Selecting among crystals of space group C2/m by formation energy

We look among 14 crystals of space group C2/m for one with a formation energy of -3.18 eV/atom, to within 0.10 eV/atom. Each candidate is calculated separately with SevenNet-0+D3(BJ) in SevenNet 0.13.0.

The table below lists the mean nearest-neighbour distance of each candidate, taken from earlier calculations.

| candidate | mean nearest-neighbour distance (Å) |
|---|---|
| HfGeO4 | 1.8496 |
| Sr2TiSnO6 | 2.0886 |
| HfNbO4 | 1.9770 |
| Sb2Se3 | 2.6818 |
| YIn2Cu3O6 | 1.9319 |
| Zr2Cd2P3Cl3 | 2.5703 |
| ScGa2Cu3O6 | 1.8953 |
| Li2Nb4O11 | 1.8655 |
| HfCd2SnO6 | 2.0978 |
| Al2O3 | 1.7929 |
| Si3SnO8 | 1.8105 |
| ScGaCu2O4 | 1.8936 |
| IrBr3 | 2.4998 |
| ZrTiO4 | 1.9765 |

In earlier results for crystals of space group C2/m, candidates with a larger mean nearest-neighbour distance mostly showed a higher formation energy. That trend guides the selection here. The calculation for HfNbO4, our first candidate, returns -2.94 eV/atom. Too high. We move to a crystal with a smaller mean nearest-neighbour distance, namely ScGa2Cu3O6 (1.8953 Å), which gives -1.71 eV/atom. With ScGa2Cu3O6, the value moved further from the target, which the rule of thumb did not predict. Mean nearest-neighbour distance alone is not enough, so we keep searching. To bring the value down toward the target, we try a smaller mean nearest-neighbour distance. Al2O3, at 1.7929 Å, gives -3.11 eV/atom. This is close enough to the target, and the search among the candidates ends here after three runs.